Suppose we need ZnTe (zinc blende) with a Poisson's ratio of 0.322, within 0.003. Which share of Zn replaced by Mg achieves this? Calculations with PBEsol in VASP will tell. Calculations are available only at the following settings: 0, 25, 50, 75 and 100 %.

At 50 %, the first result is 0.335. So far the value is above the target. A second point at 100 % gives 0.356. Next, a straight line through the two latest points suggests about 19 %. The nearest available choice, 25 %, yields 0.321. We have reached the target of 0.322 within the tolerance, so we stop.